**Setting the mean nearest-neighbour distance of Al2Ru (I4/mmm) by varying the pressure**

We ask at which pressure the mean nearest-neighbour distance of Al2Ru (I4/mmm) reaches 2.5394 Å, within 0.0030 Å. We answer this with PBE calculations in CP2K. Calculations are available only at 0, 5, 10, 15 and 20 GPa.

We start at 0 GPa. This gives 2.6059 Å. The current result is too high. It is known that pressure usually brings the atoms closer together. This points to 10 GPa, which yields 2.5642 Å. A linear estimate from the last two runs points to about 15.9 GPa. We run the closest available setting, 15 GPa. This yields 2.5463 Å. The change moved toward the target but fell short. The next run goes further, to 20 GPa. This yields 2.5300 Å. Between 15 GPa and 20 GPa, two neighbouring settings, the result passes the target of 2.5394 Å. Both results lie outside the tolerance. With 2.5463 Å, 15 GPa is the closer of the two. The target would be reached at roughly 17.1 GPa on a straight line.

A complete list of runs, in order of execution, follows.

```
pressure (GPa)  mean nearest-neighbour distance (Å)
0                                            2.6059
10                                           2.5642
15                                           2.5463
20                                           2.5300
```